The target is a longitudinal speed of sound of 6.430 km/s for SiGe (wurtzite), with a tolerance of 0.010 km/s. The biaxial strain in the (0001) plane is varied, and each setting is calculated with PBEsol in Quantum ESPRESSO 7.5. Only the values -2.4, -1.6, -0.8 and 0 % can be sampled in the calculations.

A first run at 0 % yields 6.314 km/s.
Run one used the outermost setting, and the value came out too low. The remaining settings are all on one side. The search moved to -0.8 %. This run gave 6.389 km/s.
A linear estimate from the last two runs puts the target near -1.24 %. The closest setting is -1.6 %. It gives 6.458 km/s.
The search stops here with no result within the tolerance. The neighbouring settings -1.6 % and -0.8 % bracket the target of 6.430 km/s. The closer one is -1.6 %, at 6.458 km/s. A linear estimate between them puts the target at about -1.28 %.